The aim was to find which of 15 crystals of space group Pmm2 had a density of 6.6 g/cm³, within 0.3 g/cm³. The density was calculated for one candidate at a time with PET-OMat-S in UPET.

The table below gives the known mean atomic mass of each candidate.

<table>
<tr><th>candidate</th><th>mean atomic mass (u)</th></tr>
<tr><td>Fe3Ni4Pd2Pt3</td><td>100.03</td></tr>
<tr><td>MnFeNi5Ir</td><td>74.56</td></tr>
<tr><td>Ba2TiSnO6</td><td>53.72</td></tr>
<tr><td>TaNb3P4</td><td>72.95</td></tr>
<tr><td>NiIrSi2</td><td>76.77</td></tr>
<tr><td>Co3Cu2AgSn2</td><td>81.15</td></tr>
<tr><td>Ti4Al2BiSb</td><td>72.02</td></tr>
<tr><td>MnNiPd2</td><td>81.62</td></tr>
<tr><td>In4Ni6AgPd</td><td>85.48</td></tr>
<tr><td>NbSiSnC</td><td>62.93</td></tr>
<tr><td>AgIrW2</td><td>166.94</td></tr>
<tr><td>Na2TiMoO6</td><td>28.58</td></tr>
<tr><td>HfTiW2Si4</td><td>88.30</td></tr>
<tr><td>Nb5VCoRh</td><td>84.66</td></tr>
<tr><td>Ag12Sn3Sb</td><td>110.77</td></tr>
</table>

Among crystals of space group Pmm2, a higher mean atomic mass mostly went with a higher density in earlier results, and the search made use of this. Fe3Ni4Pd2Pt3 was taken as the first candidate. Its density was 12.6 g/cm³. The value exceeded the target, so the search moved to a lower mean atomic mass, taking Ba2TiSnO6 (53.72 u). It gave 6.3 g/cm³. This was the crystal that had been looked for, and the search ended after two runs.